We searched for the biaxial strain in the (0001) plane that gave TaMoS4 (P-6m2) a density of 6.338 g/cm³, within 0.020 g/cm³. The calculations used PBE+D3(BJ) in VASP 6.6.1. We could run the calculations at -3.6, -2.4, -1.2 and 0 % and at no other settings.

The search began at 0 %, which gave 6.216 g/cm³. So far the result was too low. It is known that stretching a crystal usually lowers its density. That pointed to -1.2 % as the next setting. The run gave 6.348 g/cm³.

That fell within the tolerance. No further run was needed. By interpolation, exactly 6.338 g/cm³ corresponded to about -1.11 %.